Using VASP with r2SCAN, the search determines the biaxial strain in the (100) plane at which the density of Ba3TiSn2O9 (P4/mmm) equals 6.73 g/cm³, within a tolerance of 0.01 g/cm³. Calculations are limited to a fixed set of settings, namely -1.6, -0.8, 0, +0.8 and +1.6 %.

A first calculation at 0 % yields 6.80 g/cm³. It is known that stretching a crystal usually lowers its density. With the value so far too high, the workflow continues on the side this indicates and calculates +1.6 %, which yields 6.65 g/cm³. Drawing a straight line through the two most recent results puts the target near +0.75 %, so the next run uses the closest available setting, +0.8 %, and obtains 6.73 g/cm³. The value is close enough to the target, and the workflow ends the search at this point.